Calculations with HSE06@PBE in GPAW are used to identify the biaxial strain in its plane that brings the ionisation energy of W2Se3S (single layer) to 5.41 eV, within 0.01 eV. The calculations rest on crystal structures obtained beforehand by relaxation with PBE. Calculations can be performed only at the following settings: -2, -1, 0, +1 and +2 %.

The starting point is 0 %, which gives 5.37 eV.

As the value is too low and the direction of change is not yet known, a second run at +2 % is performed, with a result of 5.45 eV.

According to a linear estimate from the last two runs, the target lies at about +1.0 %. The calculation is carried out at +1 %, the nearest available setting, and produces 5.41 eV.

The target is thereby reached within the tolerance, and the search closes after three runs.